At which pressure does the mean nearest-neighbour distance of Au2IO3 (R-3m) come to 2.1761 Å, within 0.0030 Å? This is determined with PBEsol in SIESTA 5.4.2. No settings other than 0, 4, 8 and 12 GPa were considered in the runs.

At 0 GPa, the first run yields 2.2019 Å.

The result is too high, and pressure usually brings the atoms closer together. The next setting is therefore 4 GPa, for which 2.1778 Å is obtained. This result lies within the tolerance, so no further runs are made.